A worked example: biaxial strain in the (0001) plane and the mean nearest-neighbour distance of AlGaInP3 (P3m1)

For AlGaInP3 (P3m1), we look for the biaxial strain in the (0001) plane that gives a mean nearest-neighbour distance of 2.3827 Å (within 0.0010 Å). Calculations with PBEsol in CP2K will tell us. We can only run the calculation at a fixed set of settings. These are -2, -1, 0, +1 and +2 %.

The first run is at +2 %. It gives 2.4106 Å. Physics tells us that stretching a crystal usually moves its atoms apart. The value is too high, so we step to +1 %. The result is 2.4052 Å.

Draw a straight line through the last two runs. It reaches the target at about -3.2 %. The nearest available setting is -2 %. It gives 2.3833 Å. This is within the tolerance, and the search ends. In total we made three runs.